# Fermi velocity of Pd (fcc) as a function of pressure

At which pressure does the Fermi velocity of Pd (fcc) come to 3.05 ×10⁵ m/s, within 0.02 ×10⁵ m/s? Calculations with r2SCAN in the unnamed code are used to answer this. No runs can be made at settings other than 0, 5, 10, 15 and 20 GPa.

The initial run is at 0 GPa. It gives 2.89 ×10⁵ m/s. Starting from an extreme setting gave a value that is too low. That leaves settings on one side only, and the next run, with 10 GPa, gives 3.06 ×10⁵ m/s. With this result the target of 3.05 ×10⁵ m/s is met within the tolerance, after two runs in total. The exact target of 3.05 ×10⁵ m/s lies at about 9.41 GPa when interpolated between the runs.